**Volume per atom of WO3 (P4/nmm) as a function of share of O replaced by S**

For WO3 (P4/nmm), the share of O replaced by S is sought that gives a volume per atom of 13.80 Å³, with a tolerance of 0.80 Å³. All runs use r2SCAN in the unnamed code. Only the settings 0, 16.7, 50, 83.3 and 100 % are available for the calculations.

Starting at 83.3 %, the calculation yields 27.04 Å³.
Too high. To learn which direction lowers it, the next run is at 50 %, which gives 21.14 Å³.
The step went in the right direction but not far enough, so the next run is at 16.7 %, further on. It gives 18.02 Å³.
Not far enough yet. The next setting, 0 %, lies further in the same direction and returns 13.94 Å³.
This meets the target of 13.80 Å³ within the tolerance, and the search stops here.